Among 11 crystals that contain tin, we look for one with a formation energy of −0.37 eV/atom, to within 0.03 eV/atom. Each candidate is calculated in turn, with rVV10 in the unnamed code. We start from known values. Earlier calculations give the following volumes per atom:

```
candidate      structure  volume per atom (Å³)
CdSnTeSe             R3m                28.808
ZnSnS2             P-6m2                27.974
CuSnO2            P4/nmm                15.263
TiSn2TeSeS4           Cm                25.226
TaGeSnC              R3m                20.685
SnPbO2            Cmc2_1                18.822
WMoSn2S8            Pmm2                21.697
SnBiSbTe4            R3m                34.766
TiSnPb2S6           Pmm2                26.228
CdSnTeSe              Pm                29.558
ScGeSnSbSe2S3       P3m1                24.402
```

For crystals that contain tin, earlier results suggest a simple rule: a larger volume per atom mostly means a higher formation energy. We follow it here.

The first candidate is TiSnPb2S6, and its formation energy comes out as −0.73 eV/atom. Below the target, so we choose CdSnTeSe (Pm), whose volume per atom of 29.558 Å³ is larger, and obtain −0.36 eV/atom. This is the crystal we were looking for, found after two runs.